For WSe2 (P6_3/mmc), the biaxial strain in the (0001) plane is sought at which the minimum optical phonon frequency comes to 14.01 cm⁻¹ (within 0.50 cm⁻¹). Calculations with PET-MAD-S 1.6+D3(BJ) in UPET 0.3.1 were used for this. The available settings are limited to -2.25, -1.5, -0.75 and 0 %.

Starting at 0 %, the result is 12.23 cm⁻¹.

−0.75 % was taken next, giving 13.72 cm⁻¹. This follows because the first run, made at an extreme setting, was too low, so only settings on one side were left.

With this, the tolerance is satisfied and the search was stopped.